### Screening crystals of space group P-6m2 for a given elastic constant C11

Among 13 crystals of space group P-6m2, one is sought whose elastic constant C11 equals 81 GPa within 10 GPa. Each candidate is calculated in turn with SevenNet-l3i5 in SevenNet. Values of the mean nearest-neighbour distance for the candidates are known from earlier calculations and are collected below.

```
candidate    mean nearest-neighbour distance (Å)
InAgAu2                                     2.88
Sr4Al3GaGe4                                 2.81
Zr2Ta3NbN6                                  2.22
ScGaIn2O6                                   2.06
Cu5Sn3                                      2.60
Hf4AlGeC2                                   2.44
Ta2V3C5                                     2.15
TaMnFe4                                     2.46
LuFe6Si3Ge3                                 2.45
Mn2CoIrGe2                                  2.45
Mo2AlC                                      2.33
Co6NiPt                                     2.50
Li2Zn2AgAu                                  2.61
```

In earlier results for crystals of space group P-6m2, those with a larger mean nearest-neighbour distance mostly had a lower elastic constant C11. The search relies on this trend when choosing candidates.

For the first candidate, Sr4Al3GaGe4, the calculated elastic constant C11 is 92 GPa. This is too high, so the next candidate should have a larger mean nearest-neighbour distance: InAgAu2, with 2.88 Å. It gives 76 GPa. For InAgAu2, the result of 76 GPa agrees with 81 GPa within the tolerance, completing the search after two runs.